Target: lattice parameter a of Se2C (Pa-3) equal to 6.86 Å ± 0.02 Å, varying the pressure. Method: r2SCAN+rVV10, run in the unnamed code. The set of permitted settings is restricted to 0, 0.5, 1, 1.5 and 2 GPa.

The search begins at 0 GPa, where the value obtained is 7.06 Å.

The setting 0.5 GPa is chosen next, since the value so far is too high and pressure usually shortens the lattice parameters. The calculation at 0.5 GPa gives 6.94 Å.

From the last two runs a linear estimate gives about 0.83 GPa, so the next run is at 1 GPa, the nearest setting to it. It returns 6.85 Å.

The deviation from 6.86 Å is within the tolerance. The search is complete after three runs.